Among 12 crystals that contain germanium, one with a volume per atom of 30.7 Å³, within 0.4 Å³, is sought. Calculations use rev-vdW-DF2 in Quantum ESPRESSO 7.5, for one candidate at a time. We already know the mean atomic mass of every candidate. The values are listed here.

| candidate | structure | mean atomic mass (u) |
|---|---|---|
| GePbC2 | R3m | 75.96 |
| Sc3Ge2BiTe8 | Pm | 107.85 |
| YGaGe2Te5 | R3m | 104.65 |
| ScGaGe2Te5 | R3m | 99.77 |
| Ge4Te2SeS | Pm | 82.09 |
| CdGe2Cl6 | P-3m1 | 52.26 |
| GeS2 | Ibam | 45.58 |
| TaGe | R-3m | 126.79 |
| Ge2SnPbTe5 | P3m1 | 123.24 |
| GeBiSbS4 | R3m | 75.94 |
| SiGeBi2Te6 | P31m | 128.43 |
| Ge3Sn | Imm2 | 84.15 |

Earlier results for crystals that contain germanium show that those with a higher mean atomic mass mostly have a larger volume per atom. This guides the choice of candidate.

The search begins with GeBiSbS4, which gives a volume per atom of 23.7 Å³. The value falls short of the target. A higher mean atomic mass is called for. Ge2SnPbTe5 has 123.24 u and gives 30.5 Å³. This crystal meets the target of 30.7 Å³. No more candidates need testing.